For MnCoNiW (Fmmm), the biaxial strain in the (001) plane required to bring the in-plane stress to 8.04 GPa, within 0.90 GPa, was established by a series of LDA calculations with the unnamed code. Only the settings -1.5, -0.75, +0.75 and +1.5 % could be sampled in the calculations.

The first calculation, performed at -1.5 %, yielded -9.42 GPa. The value obtained so far was too low. Since more stretching needs more tensile stress, the search moved to -0.75 %, which gave -4.62 GPa. Linear estimation from the last two runs gives approximately +1.23 %. The calculation was therefore performed at +1.5 %, the nearest setting available, and gave 8.65 GPa. With this value, the target is reproduced within the tolerance, and the search was terminated.